The task is to locate the strain along [1-100] under uniaxial stress at which LiC12 (P6/mmm) reaches a volume per atom of 8.66 Å³, with a tolerance of 0.02 Å³. Calculations were done with PBE+D3(BJ) in VASP 6.6.1. Runs are available only at -1.2, 0, +1.2 and +2.4 %.

Run 1 was made at 0 % and gave 8.56 Å³. So far the value is too low, and stretching a crystal usually gives it more volume. On that basis +2.4 % is next. Outcome: 8.77 Å³.

On a linear estimate the target lies at about +1.1 %. Running at the nearest available setting, +1.2 %, yields 8.66 Å³. This lies within tolerance of the target of 8.66 Å³, and the search ends after three runs.